**Searching films that contain arsenic for a wanted ionisation energy**

Among 10 films that contain arsenic, the task is to find one with an ionisation energy of 5.10 eV, within 0.02 eV. Candidates were run with r2SCAN in GPAW, one by one. For reference, here is the band gap of every candidate, taken from previous calculations.

```
candidate          crystal structure    film  band gap (eV)
AlGa2Sb2As(11-20)               P3m1   6.4 Å          0.410
Al6SbAs3P2(010)                   Cm  12.1 Å          1.759
In3AsP2(010)                    Imm2   6.3 Å          0.740
Al2In3As3P2(010)                  Cm   8.3 Å          1.639
AlGa2As3(11-20)                 P3m1  10.0 Å          1.111
InAs(10-10)                 wurtzite  11.2 Å          0.871
Al2SbAs(11-20)                   R3m   4.2 Å          2.044
GaInAs2(11-20)                   R3m   4.2 Å          1.934
B3Sb2As(100)                    Imm2   3.6 Å          1.149
BaRu2As2(101)                 I4/mmm   3.9 Å          0.183
```

Earlier data on films that contain arsenic point the way here. Those with a larger band gap mostly show a higher ionisation energy.

A first calculation for Al2SbAs(11-20) yields an ionisation energy of 5.67 eV.

Above the target, so the search turns to a smaller band gap. For AlGa2As3(11-20), with a band gap of 1.111 eV, the result is 5.35 eV.

A linear estimate from the last two results points to a band gap near 0.382 eV. The closest remaining candidate is AlGa2Sb2As(11-20), at 0.410 eV, which yields 5.11 eV.

This crystal meets the target of 5.10 eV and is the one we wanted. The search took three runs.